Selecting one of the crystals of space group P3m1 by its effective hole mass

Which of 8 crystals of space group P3m1 has an effective hole mass of 0.60 mₑ, within 0.03 mₑ? We calculate the effective hole mass with LDA in GPAW with local orbitals, one candidate at a time. Geometry: relaxed with PBE+D3(BJ) before the calculations shown here.

The table lists the minimum direct gap for each candidate. These values come from earlier calculations.

| candidate | minimum direct gap (eV) |
|---|---|
| WMoTeS3 | 1.254 |
| W4Te3Se5 | 0.965 |
| Sn3SeS5 | 0.995 |
| Al3Ga5Se8 | 1.004 |
| Al4Se3S | 1.996 |
| Al3Ga5S8 | 1.744 |
| AuBiO2 | 0.655 |
| ZrHfSn2S8 | 1.457 |

In crystals of space group P3m1, minimum direct gap and effective hole mass mostly move in opposite directions: a larger minimum direct gap goes with a smaller effective hole mass. Earlier results show this, and we use it here.

The search begins with Al3Ga5Se8, which gives 0.27 mₑ.

The result is below the target. Next: a crystal with a smaller minimum direct gap, namely W4Te3Se5 (0.965 eV). Result: 1.07 mₑ.

Since the result is too high, we choose a crystal with a larger minimum direct gap. This is Sn3SeS5, at 0.995 eV. Its result is 0.58 mₑ.

That matches the target. The search stops here.